**Looking through crystals of space group Cmm2 that contain nitrogen for a target mean nearest-neighbour distance**

We look for a crystal among 8 crystals of space group Cmm2 that contain nitrogen whose mean nearest-neighbour distance is 1.476 Å, within 0.030 Å. The mean nearest-neighbour distance is calculated with PET-MAD-S 1.6+D3(BJ), using UPET 0.3.1, for one candidate after the other. Before the search begins, the mean atomic mass is known for every candidate. The table lists these values.

| candidate | mean atomic mass (u) |
|---|---|
| Sc5In3N8 | 42.6 |
| Sc5Al3N8 | 26.1 |
| Y3Sc5N8 | 37.7 |
| Sc5Al2InN8 | 31.6 |
| Y3In5N8 | 59.6 |
| AlB7N8 | 13.4 |
| Y3Al5N8 | 32.1 |
| InB7N8 | 18.9 |

In earlier results for crystals of space group Cmm2 that contain nitrogen, the mean atomic mass and the mean nearest-neighbour distance mostly rise together, so a higher mean atomic mass points to a larger mean nearest-neighbour distance. This guides the choice.

A first calculation for Y3Sc5N8 gives 2.265 Å. Since the result is above the target, we look for a lower mean atomic mass. AlB7N8, at 13.4 u, gives 1.467 Å. Since this is close enough to 1.476 Å, we have found the crystal and stop here after two runs.